We determine the strain along [0001] under uniaxial stress at which Si3GeO8 (P3) has a mean nearest-neighbour distance of 1.6385 Å. The tolerance is 0.0006 Å. Calculations use MACE-MPA-0 as implemented in MACE 0.3.16. Calculations are available only at -1.6, -0.8, 0, +0.8 and +1.6 %.

Our first run uses +0.8 % and returns 1.6360 Å.

The current result is too low. It is known that stretching a crystal usually moves its atoms apart. This points to +1.6 %, which yields 1.6388 Å.

The search is complete after two runs, as this result lies within the tolerance.